**The biaxial strain in the (110) plane required for a prescribed Fermi velocity in AlRu (CsCl type)**

I ask at which biaxial strain in the (110) plane the Fermi velocity of AlRu (CsCl type) reaches 5.794 ×10⁵ m/s, within 0.010 ×10⁵ m/s, and answer this with PBEsol calculations in PySCF 2.15.1. The structures used here had been relaxed beforehand with r2SCAN, a different method. For this question I was limited to -1.6, -0.8, 0, +0.8 and +1.6 %.

I start at 0 % and obtain 5.726 ×10⁵ m/s. The value so far falls short of the target. To find the right direction, I make a second run at -1.6 % and find 5.849 ×10⁵ m/s. Following a straight line through the last two runs, the target should lie near -0.88 %. The nearest available setting, -0.8 %, gives 5.787 ×10⁵ m/s. This is close enough to 5.794 ×10⁵ m/s to meet the tolerance, and I stopped there.